At which biaxial strain in the (100) plane does the volume per atom of FeCo3 (P4/mmm) come to 11.236 Å³, within 0.020 Å³? I tried to answer this with PET-OMat-S calculations in UPET 0.3.1. I could only run the calculations at -1, 0, +1 and +2 %, so the answer has to come from those settings.

At 0 %, the result is 11.097 Å³. So far the value was too low. It is well established that stretching a crystal usually gives it more volume, so the next setting to try was +1 %, and it gave 11.242 Å³. That is close enough to the target of 11.236 Å³, so the search ends after two runs.